Calculations with r2SCAN+D3(BJ)-ATM in the unnamed code were made to find at which thickness of a film with (311) faces the ionisation energy of Li2O (antifluorite) would come to 3.814 eV, with a tolerance of 0.030 eV. No settings other than 5.5, 9.7, 13.8 and 18 Å could be used for the runs.

At 9.7 Å, the first calculation yielded 4.285 eV.

The value was too high. Since one run alone did not indicate the direction, a second one followed at 5.5 Å, giving 3.808 eV. The result was therefore close enough to the target of 3.814 eV, and no further runs were made.